**Which of the crystals of four elements has the minimum direct gap we need**

I went looking among 11 crystals of four elements for one with a minimum direct gap of 1.261 eV (tolerance 0.100 eV), running Quantum ESPRESSO with PBEsol on one candidate after another.

From earlier calculations, the formation energy of each candidate is already known:

<table>
<tr><th>candidate</th><th>structure</th><th>formation energy (eV/atom)</th></tr>
<tr><td>BaSrIN</td><td>R3m</td><td>-1.229</td></tr>
<tr><td>Ba3TiSn2O9</td><td>P-3m1</td><td>-2.588</td></tr>
<tr><td>CaLiGaP2</td><td>I-4m2</td><td>-0.729</td></tr>
<tr><td>NaLiB2F8</td><td>Amm2</td><td>-2.948</td></tr>
<tr><td>CsNa2CuTe2</td><td>P4mm</td><td>-0.379</td></tr>
<tr><td>YGaIn2N4</td><td>P3m1</td><td>-0.494</td></tr>
<tr><td>Al2GaBiAs2</td><td>I-4m2</td><td>-0.164</td></tr>
<tr><td>LaY5Ta2O14</td><td>C2/m</td><td>-3.500</td></tr>
<tr><td>Al2GaSb2P</td><td>Cm</td><td>-0.226</td></tr>
<tr><td>HfSiGe2O8</td><td>P2/m</td><td>-2.385</td></tr>
<tr><td>AlGaIn2N4</td><td>R3m</td><td>-0.443</td></tr>
</table>

The choice was guided by earlier results on crystals of four elements: those with a higher formation energy mostly have a smaller minimum direct gap.

For AlGaIn2N4, my first calculation, I got 0.302 eV. Too low. Next I took CaLiGaP2, whose formation energy is lower (-0.729 eV/atom), and got 0.711 eV. Joining the last two results with a straight line, I expected the target at a formation energy of roughly -1.114 eV/atom. So I took BaSrIN (-1.229 eV/atom) and got 1.511 eV. I've now made three runs in total and found no crystal that fits. Given the rule I followed in choosing candidates, the results point to a formation energy somewhere from -1.229 eV/atom to -0.729 eV/atom, yet no remaining candidate sits in that interval. BaSrIN came nearest, with 1.511 eV.